Using MACE with MACE-MPA-0, we search for the strain along [100] under uniaxial stress at which the volume per atom of SiPb2 (Imm2) equals 33.636 Å³, allowing 0.010 Å³. Runs can be performed at -1.5, -0.75, 0, +0.75 and +1.5 %, but not at any intermediate setting.

The first calculation, at 0 %, yields 33.741 Å³. The value we have is too high, and stretching a crystal usually gives it more volume. This places the next run at −1.5 %, which returns 33.632 Å³. That result meets the target of 33.636 Å³ within the tolerance, and we stop after two runs.